Calculations with PET-OMAD-S in UPET 0.3.1 serve to determine the share of Ge replaced by C at which Ge (diamond) reaches a heat capacity at 300 K of 6.4 J/(K·mol of atoms), within 0.8 J/(K·mol of atoms). The accessible settings are limited to 0, 37.5, 50, 87.5 and 100 %, and no intermediate values can be run.

The search starts at 87.5 %, which gives 10.3 J/(K·mol of atoms). Too high so far. With only one run the direction is unknown, so 37.5 % is tried next and gives 19.2 J/(K·mol of atoms). A run on the other side, at 100 %, follows because the last step led away from the target. It gives 6.5 J/(K·mol of atoms). The search is complete, since this value is within the tolerance.